Using the unnamed code with r2SCAN, we searched for the pressure that brought the Fermi velocity of Nb (bcc) to 5.866 ×10⁵ m/s, within a tolerance of 0.030 ×10⁵ m/s. Only the settings 0, 5, 10, 15 and 20 GPa were available for the calculations.

The starting point was 5 GPa, with a result of 6.050 ×10⁵ m/s. The first value was too high. To find the direction of change, a run at 10 GPa was added, yielding 6.217 ×10⁵ m/s. Drawing a straight line through the last two points gave an estimate of about -0.5 GPa. The nearest available setting was 0 GPa, which gave 5.862 ×10⁵ m/s. The result was accordingly accepted as matching the target of 5.866 ×10⁵ m/s, and the search was stopped.

Each run reported above appears in the table below, listed in the order in which it was made.

```json
[
  {"pressure (GPa)": 5, "mean Fermi velocity (×10⁵ m/s)": 6.050},
  {"pressure (GPa)": 10, "mean Fermi velocity (×10⁵ m/s)": 6.217},
  {"pressure (GPa)": 0, "mean Fermi velocity (×10⁵ m/s)": 5.862}
]
```